Task for Zn2CdHgS4 (P3m1): tune the biaxial strain in the (0001) plane until the mean nearest-neighbour distance hits 2.3791 Å, within 0.0010 Å. All runs use Stillinger-Weber in LAMMPS 22 Jul 2025. The only settings we can calculate are -1.2, 0, +1.2 and +2.4 %.

The run at 0 % gives 2.3865 Å. The current value is too high. Because stretching a crystal usually moves its atoms apart, the search continues with -1.2 % and gets 2.3795 Å. This is within the tolerance, so the search stops here.